Density of GaSb (zinc blende) as a function of share of Sb replaced by Bi

Calculations with r2SCAN in VASP are carried out at several settings of share of Sb replaced by Bi in order to determine where the density of GaSb (zinc blende) reaches 6.88 g/cm³, within 0.09 g/cm³. Calculations are available only at the following settings: 0, 25, 50, 75 and 100 %.

The search begins at 100 %, where the result is 7.22 g/cm³. With the first run placed at the limit of the range and its value above the target, the choice of direction is fixed. The workflow proceeds to 50 %, for which the result is 6.42 g/cm³. On a linear estimate from the last two runs, the target lies near 79 %. The closest setting available is 75 %, and the result there is 6.84 g/cm³. The result matches the target within the tolerance, and the workflow stops after three runs.